This search looks for a maximum atomic spin moment of 1.901 μB, within 0.080 μB, among 14 crystals of space group Cm. Each candidate is calculated in turn, using PBEsol in SIESTA.

For each candidate, the density of states near the Fermi level is known from earlier calculations. The table shows these values.

| candidate | DOS within 0.2 eV of the Fermi level (states/eV per atom) |
|---|---|
| FePt3B4 | 0.31 |
| CoNiCu | 1.08 |
| Co2Ni3Cu2 | 1.11 |
| Co2NiCu | 1.15 |
| FeNi3B4 | 0.38 |
| Co4NiCu5 | 1.00 |
| FeCo3B4 | 0.47 |
| Co4Cu | 0.98 |
| FeCo2NiB2 | 1.03 |
| Fe2NiCu | 0.74 |
| AlCo | 0.86 |
| FeCo5 | 0.91 |
| CoCu4Ag | 0.89 |
| Co3Ni3Pd4 | 1.19 |

The choice follows a trend seen in earlier results for crystals of space group Cm. When the density of states near the Fermi level is higher, the maximum atomic spin moment is mostly larger too. The search begins with Co2NiCu, which gives 1.577 μB. Below the target, so we move to a higher density of states near the Fermi level. Co3Ni3Pd4 has 1.19 states/eV per atom and gives 1.879 μB. This is the crystal the search looked for.